Which of 13 crystals that contain tin reaches a volume per atom of 21.4 Å³ within 0.6 Å³? I address this with PBEsol+D3 calculations in SIESTA, one candidate after another.

For guidance, the table below gives the known mean atomic mass of each candidate.

```
candidate           mean atomic mass (u)
ZnSnSe2 (R3m)                       85.5
Zn2GeSnAs4 (I-4)                    77.7
Sn4Te3SeS4 (P3m1)                   88.7
CaSn2O5 (C2/c)                      44.7
CdAu2SnS4 (I-42m)                   94.2
Sn2IF3 (Cmcm)                       70.2
Zn4Ge2SnPbAs8 (C2)                  83.3
SnH5CI2BrN2 (Pm)                    41.5
Ca6GeSnO2 (Fm-3m)                   46.4
SiGe2SnO8 (P-1)                     35.0
SnO2 (P6_422)                       50.2
SiGe3Sn2N8 (Pm)                     42.5
SiGeSn2O8 (P-1)                     38.8
```

For crystals that contain tin, earlier results indicate that the volume per atom is mostly larger where the mean atomic mass is higher. This guides my choice. For the first candidate, Zn2GeSnAs4, the calculation gives 23.5 Å³. The value lies above the target, so I select Sn2IF3, with a lower mean atomic mass of 70.2 u. I find 21.8 Å³. This crystal matches the target of 21.4 Å³ within the tolerance, so it is the one I was looking for. The search took two runs.